The search covers 10 crystals of three elements, looking for a maximum zone-centre phonon frequency without LO shift of 322.90 cm⁻¹ within 20.00 cm⁻¹. I calculated the maximum zone-centre phonon frequency without LO shift for one candidate at a time, with PBEsol in VASP.

Earlier calculations give the mean nearest-neighbour distance for every candidate, listed here:

| candidate | mean nearest-neighbour distance (Å) |
|---|---|
| TlBiI4 (Cmmm) | 3.11 |
| MgZnO2 (P6_3mc) | 1.97 |
| LiTaSe3 (R3c) | 2.49 |
| CaTaO3 (cubic perovskite) | 2.16 |
| K2AuBi (Cmcm) | 3.13 |
| Al5InP6 (P31m) | 2.38 |
| ZnAg2Sn (Heusler) | 2.87 |
| Zn3N2O8 (P2_1/c) | 1.52 |
| Al2PN (P4/mmm) | 2.30 |
| Cs2ClF (P4/mbm) | 3.01 |

Among crystals of three elements, a larger mean nearest-neighbour distance has mostly gone with a lower maximum zone-centre phonon frequency without LO shift in earlier results. I used that to guide the choice.

The search begins with CaTaO3. Its maximum zone-centre phonon frequency without LO shift is 683.51 cm⁻¹.

Too high, so the next choice is a crystal whose mean nearest-neighbour distance is larger. That is ZnAg2Sn, at 2.87 Å, and it comes out at 119.05 cm⁻¹.

A linear estimate from the last two runs gives a mean nearest-neighbour distance of roughly 2.61 Å. The nearest crystal still available is LiTaSe3 (2.49 Å), with a result of 311.70 cm⁻¹.

This crystal is the answer, since its result is within the tolerance of the target.